Tuning the density of NbCoO4 (Cmmm) through the pressure

We seek the pressure at which NbCoO4 (Cmmm) attains a density of 6.07 g/cm³, within 0.02 g/cm³, using PBEsol calculations in GPAW 26.7.0. Calculations are, however, available only at 0, 5, 10 and 15 GPa, so the answer must be drawn from these settings alone.

A first calculation at 0 GPa produces 5.94 g/cm³.

Because pressure raises the density, a value that is too low indicates which side of the range to explore. The next run, at 5 GPa, yields 6.06 g/cm³.

The result lies within the tolerance, so no further runs are needed.